# Search of films with (100) faces that contain molybdenum for a wanted surface energy

Among 13 films with (100) faces that contain molybdenum, which one reaches a surface energy of 2.720 J/m², within 0.060 J/m²? Candidates are calculated one by one with r2SCAN in the unnamed code. Earlier calculations give the mean nearest-neighbour distance of every candidate, listed below.

<table>
<tr><th>candidate</th><th>crystal structure</th><th>film</th><th>mean nearest-neighbour distance (Å)</th></tr>
<tr><td>CoMo2S4(100)</td><td>C2/m</td><td>11.3 Å</td><td>2.273</td></tr>
<tr><td>Ti2MoGe2(100)</td><td>P4/mbm</td><td>13.2 Å</td><td>2.560</td></tr>
<tr><td>W2MoSi6(100)</td><td>C2/m</td><td>3.9 Å</td><td>2.426</td></tr>
<tr><td>TiMoN(100)</td><td>Imma</td><td>4.1 Å</td><td>2.019</td></tr>
<tr><td>NbMo5(100)</td><td>P2/m</td><td>5.5 Å</td><td>2.521</td></tr>
<tr><td>TaMoO4(100)</td><td>Cmmm</td><td>6.9 Å</td><td>1.953</td></tr>
<tr><td>Ag2Mo3(100)</td><td>C2/m</td><td>13.6 Å</td><td>2.522</td></tr>
<tr><td>Nb2Mo3(100)</td><td>C2/m</td><td>19.4 Å</td><td>2.676</td></tr>
<tr><td>Ti3MoSi2C6(100)</td><td>C2</td><td>4.8 Å</td><td>1.864</td></tr>
<tr><td>Ti2Mo5(100)</td><td>C2/m</td><td>9.8 Å</td><td>2.645</td></tr>
<tr><td>WMoSi4(100)</td><td>Cmmm</td><td>9.0 Å</td><td>2.524</td></tr>
<tr><td>W2MoSi4Ge2(100)</td><td>Fmm2</td><td>6.9 Å</td><td>2.541</td></tr>
<tr><td>WMo(100)</td><td>C2/m</td><td>4.4 Å</td><td>2.577</td></tr>
</table>

The choice is guided by a trend seen in earlier results for films with (100) faces that contain molybdenum: a larger mean nearest-neighbour distance mostly goes with a higher surface energy.

For Ti2MoGe2(100), the first candidate, the calculation gives 2.342 J/m². Too low. Moving to a larger mean nearest-neighbour distance, the next candidate is Nb2Mo3(100) at 2.676 Å, giving 3.089 J/m². From a linear estimate, the target should be near a mean nearest-neighbour distance of 2.619 Å. Among the remaining crystals, Ti2Mo5(100) (2.645 Å) is closest and gives 2.740 J/m². With that, the search is over, since this crystal meets the target within tolerance.